**Pressure needed for a chosen density in ScAlN2 (P-4m2)**

Target: a density of 3.44 g/cm³ for ScAlN2 (P-4m2), within 0.01 g/cm³. I vary the pressure and calculate with PET-MAD-S 1.6, using UPET. Runs are possible at 0, 1.5, 3 and 4.5 GPa only.

Starting point 1.5 GPa. Result: 3.39 g/cm³.

I need to correct a value that is too low. Given that pressure raises the density, the setting to try is 4.5 GPa. It yields 3.44 g/cm³.

That is within the tolerance, so I stop here.